The question is at what pressure the lattice parameter a of LaC2 (I4/mmm) equals 3.935 Å, give or take 0.007 Å. Each run is a PBE calculation in VASP 6.6.1. The choice is limited to 0, 2, 4, 6 and 8 GPa. Settings in between can't be run.

We start at 0 GPa and get 3.950 Å.

We are too high at the moment. Since pressure usually shortens the lattice parameters, 2 GPa is the sensible next step. It comes out at 3.916 Å. No setting meets the target. 0 GPa and 2 GPa are neighbours, and 3.935 Å lies between their results, but neither is within the tolerance. The closest is 0 GPa, at 3.950 Å. A straight line between the two reaches 3.935 Å at about 0.9 GPa.